## A search among films that contain sulfur for a prescribed ionisation energy

We search 12 films that contain sulfur for one with an ionisation energy of 6.28 eV within 0.07 eV, calculating ionisation energy with PBE in VASP 6.6.1 for one candidate at a time.

From earlier calculations, the candidates have the following mean nearest-neighbour distances:

```
candidate         crystal structure    film  mean nearest-neighbour distance (Å)
MgZn4SeS4(11-20)                R3m   3.9 Å                                 2.29
CdHg2S3(11-20)                 P3m1   6.3 Å                                 2.52
Zn4CdSeS4(11-20)                R3m   3.9 Å                                 2.30
Mg2SeS(11-20)                   R3m  10.3 Å                                 2.46
NaYS2(11-20)                   R-3m   6.0 Å                                 2.69
SnPb4S5(11-20)                 R-3m   4.2 Å                                 2.70
BiSb3Te4S2(010)                  Cm   8.3 Å                                 2.67
LiNbS3(11-20)                   R3c   9.5 Å                                 2.31
CdZnS2(11-20)                  P3m1   4.0 Å                                 2.33
BaS(001)                  rock salt  19.3 Å                                 3.16
BeCd2Se2S(010)                 Imm2   6.1 Å                                 2.36
Sb4Te3S3(010)                  C2/m   6.1 Å                                 2.61
```

The selection is guided by earlier results for films that contain sulfur: in these, the ionisation energy mostly falls as the mean nearest-neighbour distance rises.

Initial candidate: BeCd2Se2S(010), with 5.16 eV.

The last value lies below the target. Moving to a smaller mean nearest-neighbour distance, MgZn4SeS4(11-20) (2.29 Å) is calculated, and 6.26 eV is obtained.

This crystal meets the criterion. The search ends after two runs.